Finding the biaxial strain in the (100) plane that gives SnO2 (I4_1/amd) the wanted minimum direct gap

This search looks for the biaxial strain in the (100) plane that gives SnO2 (I4_1/amd) a minimum direct gap of 3.9 eV, within 0.1 eV. All runs use G0W0@PBE in VASP. These calculations start from structures that had already been relaxed with PBEsol. Runs can only be done at the following settings: -4.5, -3, -1.5 and 0 %.

Starting at 0 %, we get 3.5 eV. The first run already used the setting at one end of the range, and the result came out too low. That leaves only the settings on one side, so the next run uses -1.5 %, which gives 3.8 eV. This falls inside the tolerance, so the search is finished.